Here the task is to find, among 8 arsenic-doped crystals, a crystal with a change in volume per atom of 4.3 %, within 0.1 %. The change in volume per atom is calculated in SevenNet with SevenNet-l3i5+D3(BJ), candidate by candidate.

For each candidate the distance to the site's neighbours is already known from earlier work of this kind and appears in the table that follows.

| candidate | crystal structure | defect | mean distance to neighbours (Å) |
|---|---|---|---|
| MoS2 | P6_3/mmc | As-doped, +0.75% biaxial strain in the (0001) plane, cell of 24 atoms | 2.543 |
| Ga3P2N | P3m1 | As-doped, cell of 24 atoms | 2.443 |
| GaIn3Se2S2 | P3m1 | As-doped, cell of 32 atoms | 2.639 |
| Sn4Se5S3 | Pm | As-doped, cell of 24 atoms | 2.720 |
| W4Te3Se5 | P3m1 | As-doped, cell of 36 atoms | 2.560 |
| Te | P3_121 | As-doped, cell of 27 atoms | 2.938 |
| WMoTeS3 | P3m1 | As-doped, cell of 24 atoms | 2.565 |
| HfS2 | CdI2 type | As-doped, −1% biaxial strain in the (0001) plane, cell of 27 atoms | 2.644 |

Since earlier results for arsenic-doped crystals mostly pair a larger distance to the site's neighbours with a smaller change in volume per atom, the candidates are chosen accordingly.

The search starts with As-doped HfS2, which gives 0.2 %. Too low a result calls for a smaller distance to the site's neighbours. The choice falls on As-doped MoS2, whose distance to the site's neighbours is 2.543 Å, and it gives 0.2 %. Since the value is too low, As-doped Ga3P2N is chosen next for its smaller distance to the site's neighbours of 2.443 Å. It yields 4.3 %. The result agrees with 4.3 % within the tolerance, which identifies this crystal as the one sought.